Here we search for the share of Zr replaced by Hf that gives ZrSiS (P4/nmm) a maximum zone-centre vibration frequency of 414 cm⁻¹, within 1 cm⁻¹, using PBE in the unnamed plane-wave code. Keep in mind that runs can be done at 0, 25, 50, 75 and 100 % and nowhere in between.

Start with 25 %: the result is 401 cm⁻¹.

Too low. To learn which way to move, we run a second time at 0 % and get 397 cm⁻¹.

The result moved away from the target. The next run is on the other side, at 50 %, and gives 405 cm⁻¹.

The step helped but was too short. Continuing to 75 % gives 410 cm⁻¹.

From the last two runs, a linear estimate puts the target at about 95 %. At 100 %, the nearest available setting, the result is 414 cm⁻¹.

That is close enough to 414 cm⁻¹, so we stop.